## Which pressure gives SnS2 (P6_3mc) the wanted minimum direct gap

The aim is to find the pressure at which SnS2 (P6_3mc) has a minimum direct gap of 1.132 eV, to within 0.010 eV. Calculations use rev-vdW-DF2 in Quantum ESPRESSO. Only the settings 0, 2, 4, 6 and 8 GPa can be computed, and the search is restricted to them.

The search begins at 0 GPa, which gives 1.315 eV. Run one was made at the edge of the available settings. Its value was too high, which leaves settings on one side only. Setting 2 GPa comes next and gives 1.204 eV.

From the last two runs, a linear estimate gives 3.3 GPa. At 4 GPa, the closest available setting, the result is 1.134 eV. The result is close enough to 1.132 eV, and no further runs are needed.

All runs so far are collected below in the order they were carried out.

\begin{tabular}{lr}
\hline
pressure (GPa) & minimum direct gap (eV) \\
\hline
0 & 1.315 \\
2 & 1.204 \\
4 & 1.134 \\
\hline
\end{tabular}